**Finding a target effective electron mass among crystals that contain indium**

This section looks for an effective electron mass of 0.155 mₑ, within 0.010 mₑ, among 13 crystals that contain indium. We compute the effective electron mass of each candidate separately, with r2SCAN in VASP. All structures were first relaxed with PBEsol. The calculations here used those structures.

The following table lists the minimum direct gap of the candidates. All values come from earlier calculations.

<table>
<tr><th>candidate</th><th>minimum direct gap (eV)</th></tr>
<tr><td>YAlInN3 (P3m1)</td><td>2.5</td></tr>
<tr><td>In4Te2SeS (Cm)</td><td>0.6</td></tr>
<tr><td>Ba2YInSe5 (Cmc2_1)</td><td>1.6</td></tr>
<tr><td>AlInSbP (P3m1)</td><td>0.4</td></tr>
<tr><td>Lu2GaInO6 (P-6m2)</td><td>3.2</td></tr>
<tr><td>YSc6InN8 (C2/m)</td><td>0.8</td></tr>
<tr><td>InBN2 (P3m1)</td><td>1.1</td></tr>
<tr><td>AlInO3 (R3c)</td><td>3.1</td></tr>
<tr><td>AlGaInP3 (P3m1)</td><td>1.6</td></tr>
<tr><td>Al4GaIn3O12 (R3)</td><td>3.4</td></tr>
<tr><td>InBPN (R3m)</td><td>0.3</td></tr>
<tr><td>Mg3GaInO6 (R3m)</td><td>2.9</td></tr>
<tr><td>Sc2Al2InN5 (R-3m)</td><td>2.1</td></tr>
</table>

Earlier results for crystals that contain indium show that those with a larger minimum direct gap mostly have a larger effective electron mass. This guides the choice of candidate.

1. YSc6InN8 is calculated first. It gives 0.306 mₑ.
2. The value exceeds the target. A smaller minimum direct gap is called for. InBPN has 0.3 eV and gives 0.156 mₑ.

This is the crystal that was sought.